### Target effective electron mass of MoS2 (P6_3/mmc) via control of biaxial strain in the (0001) plane

Target: effective electron mass of MoS2 (P6_3/mmc) equal to 0.540 mₑ, tolerance 0.005 mₑ. Variable: biaxial strain in the (0001) plane. Method: PBE. Program: FLEUR. Structural relaxation was performed separately, with PBE+D3(BJ). Runs are available only at the following settings: -3, -2, -1 and 0 %.

The initial calculation at -2 % yields 0.503 mₑ.

Since the value falls short of the target and a single point gives no slope, a run at 0 % follows. Result: 0.574 mₑ.

From a linear estimate the target lies at about -1.0 %. At -1 %, the nearest available setting, the value is 0.538 mₑ.

The tolerance is met. No further runs are made.